The task: find which of 11 point defects in crystals that contain tantalum reaches a substitution energy of 14.95 eV, within 0.30 eV, calculating one candidate at a time with HSE06 in the unnamed code.

Known values of distance to the site's neighbours from earlier calculations:

| candidate | crystal structure | defect | mean distance to neighbours (Å) |
|---|---|---|---|
| GdTaO4 | C2/c | P-doped, cell of 24 atoms | 2.4419 |
| Mg2TaPt3 | P4/mmm | Zn-doped, cell of 24 atoms | 2.7831 |
| Ta2O5 | C2/c | Ag-doped, cell of 28 atoms | 1.9862 |
| ScTaO4 | P2/c | Bi-doped, cell of 24 atoms | 2.0831 |
| Sr6TaO8 | Fm-3m | Na-doped, cell of 30 atoms | 2.6103 |
| TiTaAl2 | P4/mmm | Zn-doped, cell of 32 atoms | 2.8505 |
| TaSn2 | I4/mcm | Al-doped, cell of 24 atoms | 3.3523 |
| Ba2LaTaO6 | R-3 | Se-doped, cell of 30 atoms | 2.7022 |
| Li7TaO6 | R3 | S-doped, cell of 56 atoms | 2.2946 |
| Ta3N5 | Cmcm | Zr-doped, cell of 48 atoms | 2.1651 |
| TaGe2 | P6_222 | Bi-doped, cell of 27 atoms | 2.8949 |

The choice is guided by earlier results for point defects in crystals that contain tantalum: where the distance to the site's neighbours is larger, values of substitution energy are mostly lower.

For Bi-doped ScTaO4, the first candidate, the substitution energy is 8.33 eV. The value is too low, so Ag-doped Ta2O5 is tried next for its smaller distance to the site's neighbours of 1.9862 Å. It gives 14.92 eV. That meets the target of 14.95 eV, and the search stops after two runs.